### Matching a target effective electron mass within a set of crystals that contain fluorine

The aim of this numerical experiment is to find, among 10 crystals that contain fluorine, one whose effective electron mass is 0.471 mₑ within 0.010 mₑ. The effective electron mass is calculated with r2SCAN+D4 in the unnamed plane-wave code, one candidate at a time. The starting point is the band gap of the candidates, taken from earlier calculations and given in the following table.

| candidate | structure | band gap (eV) |
|---|---|---|
| RbAsF6 | R-3 | 6.69 |
| CuHClF | R3m | 1.46 |
| Sr2NF | Fd-3m | 1.77 |
| AsH4F | P6_3mc | 5.65 |
| RbLiBrF | R3m | 4.86 |
| MgZnF4 | I4_1md | 5.54 |
| RbPF6 | R-3 | 8.66 |
| H4NF | P6_3mc | 6.58 |
| BaSrCu2S2F2 | P4mm | 2.02 |
| Cs6TeSF2 | Fm-3m | 2.64 |

In earlier results for crystals that contain fluorine, those with a larger band gap have mostly shown a larger effective electron mass too, and the selection of candidates relies on this.

The first candidate is AsH4F, for which the effective electron mass comes out as 0.603 mₑ.

This is too high, so the next candidate should have a smaller band gap. We choose Cs6TeSF2, whose band gap is 2.64 eV, and obtain 0.289 mₑ.

The straight line through the last two results hits the target near 4.38 eV in band gap. Of the crystals left, RbLiBrF is nearest, with 4.86 eV. It comes out at 0.469 mₑ.

The crystal therefore matches the target within the tolerance and is the one the search was looking for.